The question is at what strain along [110] under uniaxial stress the mean nearest-neighbour distance of Fe3Ni3Pt2 (P4mm) equals 2.5200 Å, give or take 0.0050 Å. Each run is a PBEsol calculation in VASP. Only a fixed set of settings can be run here: -4.5, -3, -1.5 and 0 %.

The first run, at 0 %, gives 2.5373 Å. We are too high at the moment. Since stretching a crystal usually moves its atoms apart, −1.5 % is the sensible next step. It comes out at 2.5177 Å. This meets the target, and we stop. By interpolation between the runs, the exact target of 2.5200 Å would lie at about −1.32 %.